Setting the volume per atom of VMoC (P3m1) by varying the biaxial strain in the (11-20) plane

Using PBE in Quantum ESPRESSO, we search for the biaxial strain in the (11-20) plane at which the volume per atom of VMoC (P3m1) equals 11.615 Å³, give or take 0.020 Å³. Since calculations could be done at -1, -0.5, 0, +0.5 and +1 % only, the question must be answered among these values.

The search opens with a run at +0.5 %, which gives 11.838 Å³. The value so far is too high. Since stretching a crystal usually gives it more volume, the next setting to try is 0 %, which gives 11.750 Å³.

A linear estimate based on the last two results gives about −0.77 %. The closest setting available is −1 %, and there the result is 11.579 Å³. The target is bracketed by −1 % and 0 %, so we run at −0.5 % next and find 11.664 Å³. Here the search finds no suitable setting. 11.615 Å³ falls between the results of −1 % and −0.5 %, two neighbouring settings, and both lie outside the tolerance. The closest result is that of −1 %, namely 11.579 Å³, and a linear interpolation suggests −0.79 %.

The following table summarises each run in turn, from first to last.

```json
[
  {"strain (%)": 0.5, "volume per atom (Å³)": 11.838},
  {"strain (%)": 0, "volume per atom (Å³)": 11.750},
  {"strain (%)": -1, "volume per atom (Å³)": 11.579},
  {"strain (%)": -0.5, "volume per atom (Å³)": 11.664}
]
```